Problem: which of 12 crystals of space group Immm has a maximum zone-centre phonon frequency without LO shift of 89.8 cm⁻¹, to within 20.0 cm⁻¹? We calculate the maximum zone-centre phonon frequency without LO shift with MACE-MPA-0 in MACE, one candidate at a time. From earlier calculations we have the following values of mean nearest-neighbour distance for the candidates.

```
candidate  mean nearest-neighbour distance (Å)
Pt2W                                      2.75
Eu2MgO3                                   2.31
Fe3Pt2                                    2.64
Ta2Nb3N5                                  2.19
Ta2Nb3C5                                  2.24
InNi2Bi                                   2.75
Hf3Ti2C5                                  2.24
Ba3LaBi2                                  3.59
Co3Cu2                                    2.45
Au2Pt                                     2.87
Y2TaN3O                                   2.07
Sc2AlSi2                                  2.57
```

What we know from crystals of space group Immm is that a larger mean nearest-neighbour distance tends to come with a lower maximum zone-centre phonon frequency without LO shift. The choice of candidates follows from this.

Our first candidate, Y2TaN3O, gives 797.1 cm⁻¹.

That is too high, so the next candidate has a larger mean nearest-neighbour distance: Au2Pt, with 2.87 Å. It gives 125.6 cm⁻¹.

The value exceeds the target, so Ba3LaBi2, with a larger mean nearest-neighbour distance of 3.59 Å, comes next and gives 83.6 cm⁻¹.

So this is the crystal we were looking for.